At which biaxial strain in the (001) plane does the mean nearest-neighbour distance of Si3Ge4Sn3 (Cm) come to 2.442 Å, within 0.001 Å? This is determined with LDA in CP2K. Calculations are available for -3, -2, -1 and 0 % only.

The search is started at −3 %, which gives 2.413 Å. So far the value is too low. −1 % is tried next, since stretching a crystal usually moves its atoms apart. It gives 2.433 Å. The target is estimated at about −0.1 % by a straight line through the last two points. A run at 0 %, the nearest available setting, gives 2.442 Å. This is within the tolerance, and the search is ended.